This section determines, by PBEsol calculations in VASP 6.6.1, the biaxial strain in the (0001) plane that brings the strain normal to the plane of Rb3Sb (P6_3/mmc) to −0.45 % with a tolerance of 0.06 %. The set of permitted settings is limited to -2.4, -1.2, +1.2 and +2.4 %, and any run must use one of these.

The first run, at −2.4 %, gives 0.81 %. It is known that a crystal that is stretched in a plane usually gets thinner across it. With the present value too high, the search therefore moves to +1.2 %, which returns −0.33 %.

Still short of the target, though heading the right way, so the next run goes on to +2.4 %. The result is −0.63 %. Linear interpolation between the results for +1.2 % and +2.4 % reaches the target of −0.45 % at about +1.7 %, which is not an available setting. Neither neighbour lies within tolerance, and the nearer result is that of +1.2 %, at −0.33 %.